# Search among crystals of three elements for a target Young's modulus

Which of 12 crystals of three elements has a Young's modulus of 91.0 GPa, within 3.0 GPa? The Young's modulus is calculated with PET-OMAD-S in UPET 0.3.1, one candidate at a time. Each candidate has a volume per atom from earlier calculations. These are listed below.

| candidate | structure | volume per atom (Å³) |
|---|---|---|
| Mg5Se2S3 | I-4m2 | 23.925 |
| Mg3BeSe4 | P-43m | 23.541 |
| ZnCd2Se3 | P3m1 | 26.168 |
| Ta6AlPt | Pm-3 | 16.918 |
| Na8S3O | Pm-3m | 20.645 |
| AlGaCu | Pmmm | 15.909 |
| Pb2TeS | R-3m | 29.428 |
| KNa3O2 | Pn-3m | 16.284 |
| BAsO4 | I-4 | 11.625 |
| SrCaSi4 | P2/c | 21.009 |
| Ge8TeSe7 | C2/m | 22.008 |
| Ca3CdF8 | Pm-3m | 13.218 |

The choice of the next candidate follows a trend from earlier results for crystals of three elements: where the volume per atom is larger, the Young's modulus is mostly lower. First, Pb2TeS is calculated. Result: 60.0 GPa. Too low. A crystal with a smaller volume per atom is chosen, ZnCd2Se3 (26.168 Å³), and gives 49.0 GPa. The result for ZnCd2Se3 runs against the expected trend. The volume per atom does not fully determine the outcome. Further candidates follow. Since the value is below the target, the search moves to a smaller volume per atom. SrCaSi4, at 21.009 Å³, yields 91.9 GPa. The search ends with this crystal.